Search over biaxial strain in the (0001) plane for a target mean nearest-neighbour distance of PtS2 (CdI2 type)

I wanted to find the biaxial strain in the (0001) plane at which the mean nearest-neighbour distance of PtS2 (CdI2 type) reaches 2.393 Å, within 0.002 Å, using LDA calculations in SIESTA 5.4.2. In this setup, runs are possible only at -1, 0, +1 and +2 %.

I began with a run at 0 %, which gave 2.382 Å.

So far the result is too low. It is known that stretching a crystal usually moves its atoms apart. On that basis I continued with +2 %, which gave 2.398 Å.

From a straight line through the last two runs I expected the target near +1.4 %. The run at +1 %, the nearest setting, gave 2.390 Å.

This search stops without a setting that meets the tolerance. The target of 2.393 Å falls between the results of the adjacent settings +1 % and +2 %, and neither is close enough. The best available is +1 %, which gave 2.390 Å. A linear estimate between them places the target at about +1.4 %.